Among 8 crystals of space group I4/mmm, find one with a minimum direct gap of 2.530 eV to within 0.100 eV. Each candidate needs its own r2SCAN calculation in VASP 6.6.1. The table shows the mean nearest-neighbour distance for every candidate, taken from earlier calculations.

| candidate | mean nearest-neighbour distance (Å) |
|---|---|
| Hf2Pb3O7 | 2.1842 |
| Al3InN4 | 2.0405 |
| Ba3Zr2O7 | 2.2638 |
| Cs2Rb2Br2O | 2.9646 |
| KLi2BN2 | 1.8542 |
| SrCu2S2 | 2.5413 |
| Ca4Sb2O | 2.6881 |
| Cd4CBr4 | 2.6709 |

For crystals of space group I4/mmm, earlier results link mean nearest-neighbour distance and minimum direct gap. Where the mean nearest-neighbour distance is larger, the minimum direct gap is mostly smaller. That steers the search.

The first candidate is Cd4CBr4. Its minimum direct gap comes out at 0.697 eV. The value falls short. We choose Hf2Pb3O7 next, since its mean nearest-neighbour distance, 2.1842 Å, is smaller. It gives 2.488 eV. That matches 2.530 eV. The search ends after two runs.